The thickness of a film with (110) faces is varied for K2PtCl6 (Fm-3m). The aim is a minimum direct gap of 1.79 eV, with a tolerance of 0.01 eV. Quantum ESPRESSO 7.5 computes each run with PBEsol. Only the following settings can be computed: 3.4, 6.9, 10.3 and 13.7 Å.

We start at 6.9 Å. The result is 2.06 eV.

The value is too high. With one run, the direction is unclear. We add a run at 10.3 Å, with result 1.78 eV. The result is close enough to 1.79 eV. No further run is needed.